We look for the pressure at which BaZrO3 (cubic perovskite) has a density of 6.281 g/cm³, within 0.020 g/cm³. All runs use PBE in VASP. The available settings are limited to 0, 3, 6 and 9 GPa.

We start at 0 GPa and obtain 6.042 g/cm³.
The value so far is too low. Since pressure raises the density, the next run used 3 GPa, which gave 6.159 g/cm³.
By a straight line through the last two points, the target lies near 6.1 GPa. At 6 GPa, the closest available, the result is 6.269 g/cm³.
The result meets the target of 6.281 g/cm³ within tolerance, and the search is complete.